## Identification of a crystal with a given electron affinity among films that contain arsenic

This entry searches 13 films that contain arsenic for an electron affinity of 2.382 eV, allowing a deviation of 0.080 eV. Each candidate is calculated separately with PBEsol in GPAW 26.7.0. Previous calculations have established the band gap of all candidates. The values are collected in the table that follows.

| candidate | crystal structure | film | band gap (eV) |
|---|---|---|---|
| K4ZnAsP(11-20) | R3m | 8.5 Å | 0.327 |
| IrAs2(010) | P2_1/c | 6.1 Å | 0.409 |
| Ga3InSbAs3(010) | Cm | 10.4 Å | 0.631 |
| CaCd2As2(11-20) | P-3m1 | 4.4 Å | 1.092 |
| GaAs(110) | zinc blende | 16.1 Å | 0.828 |
| RbAsC2N2(100) | – | 9 Å, As at the surface | 2.299 |
| AlIn2As3(100) | I-4m2 | 10.5 Å | 0.681 |
| Mg2AsI(11-20) | R3m | 8.8 Å | 1.345 |
| Ga3SbAs2(010) | Imm2 | 12.4 Å | 0.516 |
| Al2BiAs(11-20) | R3m | 4.2 Å | 1.495 |
| AgAsPI(110) | Pmm2 | 5.5 Å | 0.332 |
| AlIn2SbAs2(11-20) | P3m1 | 8.7 Å | 0.958 |
| Al3AsP2(11-20) | P3m1 | 5.9 Å | 0.278 |

Within films that contain arsenic, earlier calculations show that a smaller electron affinity mostly accompanies a larger band gap. Candidates are chosen with this in mind.

For IrAs2(010), the first candidate, the calculation yields 4.593 eV.

Since the value is too high, RbAsC2N2(100) is calculated next, its band gap (2.299 eV) being larger. The result is 2.397 eV.

Since this result is within the tolerance, the crystal in question is the one looked for.